Which of these 10 films that contain calcium reaches an ionisation energy of 7.02 eV, within 0.20 eV? We find out by running HSE06 in VASP on one candidate after another. The structures used here had already been relaxed with r2SCAN. We start from known values. Earlier calculations give the following band gaps:

| candidate | crystal structure | film | band gap (eV) |
|---|---|---|---|
| Ca2AuBi(110) | Heusler | 10.6 Å | 0.40 |
| CaCd2P2(11-20) | P-3m1 | 8.5 Å | 1.38 |
| Ca2Ge(010) | Pnma | 9.6 Å | 0.40 |
| CaWO4(101) | I4_1/a | 14.2 Å | 5.66 |
| SrCaSb(100) | I4/mmm | 9.7 Å | 0.34 |
| CaC2(001) | I4/mmm | 9.5 Å | 3.15 |
| CaZrNi2Sb2(11-20) | R3m | 8.7 Å | 0.67 |
| SrCaPCl(110) | P4/mmm | 9.1 Å | 1.65 |
| CaMg2Sb2(10-11) | P-3m1 | 10.6 Å | 1.62 |
| CaSb2O6(11-20) | P-31m | 10.6 Å | 3.58 |

We can use a trend from earlier results. For films that contain calcium, the ionisation energy is mostly higher where the band gap is larger.

1. We begin with CaCd2P2(11-20), which gives 4.64 eV.
2. The value is too low. Going to a larger band gap, the next candidate is CaSb2O6(11-20) at 3.58 eV, giving 8.36 eV.
3. By a linear estimate, the target should sit at a band gap near 2.79 eV. So we try CaC2(001), whose band gap of 3.15 eV is closest, and obtain 7.01 eV.

So this is the crystal we wanted, and the search ends here.